The task is to pick from 12 films with (100) faces the one whose ionisation energy comes within 0.1 eV of 6.4 eV. Calculations with PBE in CP2K 2026.2 are run for one candidate at a time. Before these calculations, the structures were relaxed with LDA, a different method. Earlier calculations give the band gap of each candidate, as listed in the table below.

```
candidate	crystal structure	film	band gap (eV)
RbGaF4(100)	I-4m2	7.4 Å	5.23
Zr2TeSO2(100)	P2_1	5.8 Å	0.99
Ga2InAs3(100)	Imm2	6.1 Å	0.24
SrTiO3(100)	I4/mcm	10.9 Å	2.60
LaLuO3(100)	Pnma	8.8 Å	2.99
HfO2(100)	P4_2/nmc	8.8 Å	3.47
Cs2TiIBrCl4(100)	I4mm	3.7 Å	1.60
ZrHfO4(100)	Pmmn	5.3 Å	2.50
CaMoS2Cl(100)	I-4m2	7.6 Å	0.25
ScInN2(100)	C2/m	6.8 Å	1.46
HfTiO4(100)	P-42_1m	4.7 Å	3.76
Si3Ge2C(100)	I-4m2	3.6 Å	0.20
```

Earlier results for films with (100) faces show that those with a larger band gap mostly have a higher ionisation energy, and we use this to guide the choice among the candidates.

1. First we calculate Cs2TiIBrCl4(100) and obtain an ionisation energy of 6.2 eV.
2. The value lies below the target, so the next candidate should have a larger band gap. We take ZrHfO4(100), with 2.50 eV, and obtain 4.6 eV.
3. Contrary to our rule of thumb, ZrHfO4(100) takes us further from the target. Clearly the band gap does not decide everything, and the search goes on. We are below the target and therefore move to a larger band gap. For RbGaF4(100), at 5.23 eV, we find 8.6 eV.
4. A straight line through the last two results puts the target at a band gap of about 3.73 eV. Of the candidates left, HfTiO4(100) comes nearest with 3.76 eV, and it gives 7.9 eV.
5. We are above the target and therefore move to a smaller band gap. For SrTiO3(100), at 2.60 eV, we find 6.4 eV.

This is the crystal we were looking for, and it took five runs to find it.